The aim is to find the thickness of a film with (100) faces at which TaWN2 (Imm2) has a surface energy of 2.437 J/m², within 0.020 J/m². The runs use r2SCAN in VASP 6.6.1. Calculations are available only at 4.3, 5.8, 7.2 and 8.7 Å.

At 4.3 Å, the first result is 2.837 J/m². A result that is too high at an extreme setting leaves settings on one side only. The search therefore continued with 5.8 Å. This run gave 2.568 J/m².

The step went in the right direction but fell short. At 8.7 Å, further along, the value is 2.425 J/m². The value is within the tolerance of the target, so the search stopped.